The biaxial strain in the (001) plane required for a chosen density in Fe3Co4Pd (Pm)

Our task is to locate the biaxial strain in the (001) plane that brings the density of Fe3Co4Pd (Pm) to 9.261 g/cm³, within 0.006 g/cm³, by means of PBEsol calculations in VASP. The search is restricted to the settings at which runs can be performed, namely -1.5, -0.75, 0, +0.75 and +1.5 %.

Starting at 0 %, we obtain 9.291 g/cm³. As the value found so far is too high and stretching a crystal usually lowers its density, the search continues with +0.75 %. The result at this setting is 9.258 g/cm³. This agrees with the target within the tolerance, and the search concludes.